## Progress report: strain along [010] under uniaxial stress and the transverse strain of W7Mo (C2/m)

My target is a transverse strain of −0.228 % for W7Mo (C2/m), with a tolerance of 0.050 %. I vary the strain along [010] under uniaxial stress and calculate each setting with PBE in GPAW. I have set up calculations at -1.6, -0.8, +0.8 and +1.6 % only. Settings between these values are not possible.

I started at −1.6 %, which gives 0.491 %.

The value so far was too high. Since a crystal that is stretched in one direction usually shrinks across it, I moved to +0.8 %, on the side this points to, and obtained −0.233 %.

This is within the tolerance, so I stopped the search after two runs.

Interpolated between my runs, a value of exactly −0.228 % corresponds to roughly +0.783 %.